The question is at which biaxial strain in the (0001) plane the band gap of ScGa2InO6 (R3) reaches 2.91 eV. A tolerance of 0.02 eV is allowed. Calculations with RPBE in Quantum ESPRESSO answer it. All structures had been relaxed with PBE before this step. Only the following settings can be computed: -1.5, -0.75, 0, +0.75 and +1.5 %.

The search begins at -0.75 %. This gives 2.84 eV.
This is too low. One run does not show which way to go. A second run at 0 % gives 2.77 eV.
A straight line through the last two runs reaches the target at about -1.50 %. The nearest available setting is -1.5 %. It gives 2.91 eV.
This is within the tolerance. The search ends.